The question here is which thickness of a film with (110) faces gives AlCo (CsCl type) a density of states near the Fermi level of 0.598 states/eV per atom, within 0.020 states/eV per atom. We calculate the density of states near the Fermi level with PBE, using GPAW. Before these calculations, we relax the crystal structures with PBEsol. For this question, the available settings are 6, 8, 10 and 12 Å, and we cannot compute any values in between.

The search starts at 12 Å, where the result is 0.499 states/eV per atom.

I start at one end of the range, and the result falls short. This leaves settings on one side only. With 10 Å, the value becomes 0.587 states/eV per atom. Since the value is within the tolerance, the search ends.